Which biaxial strain in the (110) plane gives MgAg6Cl8 (Fm-3m) an in-plane stress of 0.4 GPa, within 0.1 GPa? Each run is a GFN1-xTB calculation in tblite 0.8.0. Runs are limited to -1.6, -0.8, +0.8 and +1.6 %.

At -0.8 % the calculation gives -0.4 GPa. Current value: too low. It is known that more stretching needs more tensile stress. This points to +1.6 % as the next setting, and it gives 0.9 GPa. On a straight line through the last two runs, the target falls at about +0.68 %. The run at +0.8 %, closest to that, gives 0.4 GPa. This is within the tolerance, so the search ends.

The full set of runs follows, in order of execution.

| strain (%) | in-plane stress (GPa) |
|---|---|
| -0.8 | -0.4 |
| 1.6 | 0.9 |
| 0.8 | 0.4 |